Using SevenNet and SevenNet-l3i5+D3(BJ), a series of runs was performed on K4TaSbO6 (P3) to locate the strain along [0001] under uniaxial stress at which its volume per atom equals 16.61 Å³ within 0.03 Å³. Calculations are available only at -4.5, -3, -1.5 and 0 %.

The search begins at 0 %, where the result is 17.07 Å³. The result up to this point is too high. Given that stretching a crystal usually gives it more volume, the setting -3 % is taken next, and it gives 16.62 Å³. This result is close enough to the target, within the stated tolerance, and the search ends at this point.